Here we're looking for the biaxial strain in the (0001) plane that gives MgZn3O4 (P3m1) an in-plane stress of 2.602 GPa, within 0.300 GPa. The calculations are done with rigid-ion Morse in LAMMPS 22 Jul 2025. The runs are limited to -2, -1, +1 and +2 %, with nothing in between.

Starting at −1 %, we get −1.846 GPa.

So far the result is too low. The physics helps here: more stretching needs more tensile stress. Following that, we pick +2 %, which comes out at 2.647 GPa.

That's within the tolerance of the target, so we can stop here.

Between the runs, exactly 2.602 GPa would fall at approximately +1.97 %, by interpolation.